For Mg (hcp), the pressure is adjusted until the mean nearest-neighbour distance comes to 3.144 Å, within 0.002 Å. The mean nearest-neighbour distance is calculated with LAK in VASP 6.6.1. Runs are available only at 0, 0.5, 1 and 2 GPa.

Starting at 2 GPa, the calculation gives 3.111 Å.

The last result was too low. The next setting was chosen on the side indicated by a known effect. That effect is that pressure usually brings the atoms closer together. With 0.5 GPa, the value is 3.145 Å.

No further runs are needed. The tolerance is met.